**Finding the biaxial strain in the (0001) plane at which GaInAsP (P3m1) reaches a target mean nearest-neighbour distance**

Using GPAW 26.7.0 with LDA, the search determines the biaxial strain in the (0001) plane at which the mean nearest-neighbour distance of GaInAsP (P3m1) equals 2.430 Å, within a tolerance of 0.002 Å. Calculations are limited to a fixed set of settings, namely -2.4, -1.2, 0, +1.2 and +2.4 %.

At -1.2 %, the starting point, the result is 2.443 Å.
It is known that stretching a crystal usually moves its atoms apart. With the value so far too high, the workflow continues on the side this indicates and calculates -2.4 %, which yields 2.430 Å.
The value is close enough to the target, and the workflow ends the search at this point.